We look among 11 crystals of space group P3m1 that contain phosphorus for one with a longitudinal speed of sound of 4.881 km/s, within 0.060 km/s. The candidates are calculated one after the other with MACE-MPA-0, using MACE.

Earlier calculations give the volume per atom for every candidate, as set out in the following table.

| candidate | volume per atom (Å³) |
|---|---|
| Al4Ga2As5P | 23.097 |
| Ga4In4As5P3 | 25.675 |
| InB2As2P | 17.206 |
| Al2Ga4As5P | 23.160 |
| B3SbAsP | 14.664 |
| TiMnAsP | 15.525 |
| In3AsP2 | 27.628 |
| Sc2AlGaP4 | 23.595 |
| CaZn2AsP | 20.500 |
| TaNbAsP | 16.337 |
| In2SbP | 31.151 |

Among crystals of space group P3m1 that contain phosphorus, a larger volume per atom has mostly gone together with a lower longitudinal speed of sound in earlier results, and this is used to choose among the candidates.

For the first candidate, In2SbP, the longitudinal speed of sound comes out at 3.861 km/s. The result is below the target. We therefore move to a smaller volume per atom and take Ga4In4As5P3 (25.675 Å³), which gives 4.418 km/s. Assuming a straight line through the last two results gives an estimated volume per atom of 21.123 Å³. Of the candidates still open, CaZn2AsP, with 20.500 Å³, is closest. It gives 4.768 km/s. From the last two results, a straight line suggests a volume per atom of about 18.829 Å³. The remaining candidate closest to this is InB2As2P (17.206 Å³), giving 4.845 km/s. This is the crystal that was sought, so the search stops after four runs.